We search for the share of Y replaced by In at which the volume per atom of Y2O3 (P2_1/m) reaches 12.942 Å³ within 0.080 Å³, computing each run with SevenNet-0 in SevenNet 0.13.0. Runs are possible only at 0, 12.5, 50, 75 and 100 %, and the search therefore stays within this set.

Starting at 0 %, we find 14.107 Å³.

With the first setting at the edge of the range and its value too high, the search has only one direction to go. It proceeds to 12.5 %, which gives 14.016 Å³.

We keep the direction and extend it to 50 %. The result is 13.416 Å³.

From a linear estimate through the last two points, the target lies at about 80 %. At the nearest setting, 75 %, we find 12.957 Å³.

The value falls within the tolerance. We stop the search.